In search of the right biaxial strain in the (0001) plane: the mean nearest-neighbour distance of InSe (P6_3/mmc)

The aim here is to find the biaxial strain in the (0001) plane at which InSe (P6_3/mmc) attains a mean nearest-neighbour distance of 2.668 Å, to within 0.002 Å. The answer comes from calculations with SevenNet-l3i5+D3(BJ), run in SevenNet. Calculations are available only at the following settings: -2, -1, 0, +1 and +2 %.

Starting at 0 % gives a value of 2.658 Å. It is well established that stretching a crystal usually moves its atoms apart. As the current result was too low, the setting +1 % was the sensible next choice, and it returned 2.667 Å. With this result inside the tolerance, the search is complete after two runs.